## Finding the biaxial strain in the (0001) plane at which HfSiC2 (P3m1) reaches a given band gap

Our task is to locate the biaxial strain in the (0001) plane that brings the band gap of HfSiC2 (P3m1) to 0.690 eV, within 0.005 eV, by means of WC calculations in SIESTA 5.4.2. All structures entered the calculations in the form obtained from an earlier relaxation with PBE. Only the settings -3, -1.5, 0, +1.5 and +3 % may be used for runs. Intermediate values are not accessible.

We begin at 0 %, which yields 0.701 eV.

Because the value is too high and its dependence on the setting is not yet known, a second run follows at -1.5 %. It gives 0.677 eV. No available setting meets the target of 0.690 eV. It lies between the results for the neighbouring settings -1.5 % and 0 %, but both fall outside the tolerance. The nearest result is that for 0 %, namely 0.701 eV, and linear interpolation places the target at about -0.7 %.